The task is to find, among 13 crystals of space group P6_3/mmc, one whose effective electron mass equals 0.543 mₑ to within 0.020 mₑ. Candidates are calculated one after another with rev-vdW-DF2, using VASP 6.6.1.

The table below lists the candidates together with their minimum direct gap, as obtained in earlier calculations.

```
candidate	minimum direct gap (eV)
WSe2	1.5
BP	0.8
WS2	1.8
BiF5	2.0
WTe2	1.0
GaS	1.5
PF5	7.1
AsF5	4.4
MoTe2	1.0
MoSe2	1.4
SbF5	3.9
InS	0.7
MoS2	1.7
```

For crystals of space group P6_3/mmc, earlier work suggests a general tendency: where the minimum direct gap is larger, the effective electron mass is mostly larger as well. The search makes use of this.

Beginning with BiF5, the effective electron mass is found to be 0.691 mₑ. Too high, then. Moving to a smaller minimum direct gap leads to BP (0.8 eV), for which the calculation returns 0.501 mₑ. The result falls short of the target, and the search turns to a larger minimum direct gap. The choice is WTe2, at 1.0 eV, which yields 0.420 mₑ. Here the rule of thumb fails: WTe2 moves the result away from the target, showing that the minimum direct gap does not tell the whole story. The search carries on. With the value below the target, WS2 is chosen for its larger minimum direct gap of 1.8 eV. Its result is 0.529 mₑ. With this value close to 0.543 mₑ, the search has found its crystal after four runs.